Screening crystals of four elements by minimum direct gap

Here the task is to find, among 10 crystals of four elements, a crystal with a minimum direct gap of 2.2 eV, within 0.1 eV. The minimum direct gap is calculated in the unnamed code with HSE06, candidate by candidate. Before these calculations, the structures were relaxed with PBEsol. For all candidates, the mean atomic mass is known beforehand. It is listed below.

| candidate | mean atomic mass (u) |
|---|---|
| ZrTiPb2O6 (Pmm2) | 64.95 |
| MgTaNbO6 (P-42_1m) | 43.79 |
| YScTa2O8 (Cm) | 51.98 |
| Sr2VInS6 (Pmm2) | 53.34 |
| LaTaSn2O6 (Pmm2) | 65.33 |
| ZrHfTi2O8 (C222) | 41.12 |
| SrTi2SnO6 (P4/mmm) | 39.81 |
| Y2BeAs2Te (P-6m2) | 77.38 |
| NbGaPb2O6 (Amm2) | 67.30 |
| AlIn5Sb4As2 (Cm) | 103.16 |

For crystals of four elements, previous results indicate that the minimum direct gap is mostly smaller where the mean atomic mass is higher. The search uses this to select candidates.

The first candidate is SrTi2SnO6, whose minimum direct gap comes out as 2.7 eV.

This is too high, so a crystal with a higher mean atomic mass comes next: ZrHfTi2O8, with a mean atomic mass of 41.12 u. It gives 3.8 eV.

The result for ZrHfTi2O8 moved away from the target, against the rule of thumb, so the mean atomic mass is not all that counts. The search goes on. To bring the value down, a crystal with a higher mean atomic mass is needed. ZrTiPb2O6, with 64.95 u, gives 3.6 eV.

The result is too high. The next candidate therefore has a higher mean atomic mass: Y2BeAs2Te, at 77.38 u, which gives 2.2 eV.

The value matches 2.2 eV within the tolerance, so this is the crystal sought.